At which strain along [001] under uniaxial stress does the volume per atom of Sc3InN4 (C2/m) come to 11.792 Å³, to within 0.010 Å³? Calculations with PET-OMat-S in UPET are used to answer this. Calculations are available only at the following settings: -1.5, -0.75, 0, +0.75 and +1.5 %.

The first run, at 0 %, gives 11.897 Å³. So far the result is too high. It is known that stretching a crystal usually gives it more volume. The search therefore moves to -0.75 %, which yields 11.843 Å³. Linear estimation from the two latest results suggests a setting of about -1.46 %. The nearest one available, -1.5 %, returns 11.791 Å³. This meets the target: at -1.5 % the value is 11.791 Å³, after three runs in total.